### Sr2CuBr2O2 (I4/mmm): volume per atom as a function of strain along [001] under uniaxial stress

The aim was to find the strain along [001] under uniaxial stress at which the volume per atom of Sr2CuBr2O2 (I4/mmm) reached 19.574 Å³, within 0.020 Å³. This was determined by calculations with r2SCAN+D3(BJ) in VASP. Runs were possible only at the following settings: 0, +0.75, +1.5 and +2.25 %.

The initial setting was 0 %, for which 19.459 Å³ was obtained. The current value was too low, and because stretching a crystal usually gives it more volume, the search turned to the side this implied. At +1.5 % the result was 19.679 Å³.

A straight line through the last two results reached the target at about +0.78 %. The nearest available setting was +0.75 %, which gave 19.570 Å³. This met the target of 19.574 Å³ within the tolerance, and no further runs were made.